The task is to find which of 11 crystals of three elements has a formation energy of -1.518 eV/atom, within 0.100 eV/atom. The formation energy is calculated for one candidate at a time with TM in VASP.

The mean nearest-neighbour distance of each candidate is known from earlier calculations and is listed below.

| candidate | structure | mean nearest-neighbour distance (Å) |
|---|---|---|
| MgHgSe2 | P-4m2 | 2.601 |
| TaNb2N3 | R32 | 2.223 |
| Zn3PbTe4 | P-43m | 2.718 |
| AlGa3Ru2 | C2 | 2.562 |
| MgAgSb | half-Heusler | 2.797 |
| HfTiO4 | I4_1md | 1.978 |
| TiNbSi4 | Amm2 | 2.501 |
| IrW3O8 | Immm | 1.988 |
| ZrHfO4 | I4_1/a | 2.061 |
| MgCuSb | half-Heusler | 2.655 |
| YTaN2 | P6_3/mmc | 2.266 |

Earlier results show that for crystals of three elements the formation energy is mostly higher when the mean nearest-neighbour distance is larger. The choice of candidates follows this trend. Starting with MgCuSb, the calculated formation energy is -0.257 eV/atom. The result is too high. The next candidate therefore has a smaller mean nearest-neighbour distance: YTaN2, at 2.266 Å, which gives -1.565 eV/atom. This meets the target within the tolerance, and the crystal sought is thus identified.